# Search over biaxial strain in the (001) plane for a wanted mean nearest-neighbour distance of SrRuO3 (Imma)

The mean nearest-neighbour distance of SrRuO3 (Imma) is to reach 2.101 Å within 0.001 Å. The biaxial strain in the (001) plane needed is found by calculations with CHGNet 0.3.0 in the chgnet package. Calculations can be run at -3, -1.5, 0, +1.5 and +3 % and at no other settings.

At 0 % the value is 2.109 Å. Current value: too high. Because stretching a crystal usually moves its atoms apart, the search moves to -1.5 % and obtains 2.101 Å. That matches 2.101 Å within tolerance, and the search stops here, after two runs.